Value of the biaxial strain in the (001) plane for a chosen density in Mg3ZnO4 (C2/m)

For Mg3ZnO4 (C2/m), the biaxial strain in the (001) plane is sought at which the density comes to 4.748 g/cm³ within 0.020 g/cm³. The runs use PET-OMAD-S+D3(BJ) in UPET. Calculations are available only at the following settings: -3.6, -2.4, -1.2 and 0 %.

The first run, at 0 %, gives 4.547 g/cm³. The value so far is too low. Since stretching a crystal usually lowers its density, the next run uses -1.2 %, which gives 4.622 g/cm³. Drawing a straight line through the last two results puts the target near -3.2 %. At -3.6 %, the nearest setting, the value is 4.779 g/cm³. Since the results at -3.6 % and -1.2 % bracket the target, a run at -2.4 % comes next and gives 4.700 g/cm³. The target of 4.748 g/cm³ falls between the results for -3.6 % and -2.4 %, which are neighbours among the available settings. Neither result is within the tolerance, so the search ends without a match. The nearest value, 4.779 g/cm³, comes from -3.6 %, and linear interpolation places the target at about -3.1 %.